**Tuning the band gap of KNbO3 (R3m) by pressure**

At what pressure does the band gap of KNbO3 (R3m) reach 3.91 eV, within 0.01 eV? To be settled by HSE06@PBE calculations in GPAW 26.7.0. These calculations use geometries relaxed earlier with PBEsol. The available settings are 0, 2, 4 and 6 GPa. No runs are possible between or beyond them.

Began at 4 GPa and got 3.85 eV. Result below target, direction not yet known. A further run at 0 GPa gives 4.00 eV. From a linear estimate the target lies at about 2.4 GPa. The run at 2 GPa, as near as is available, gives 3.91 eV. That meets the target of 3.91 eV within tolerance. No further runs needed.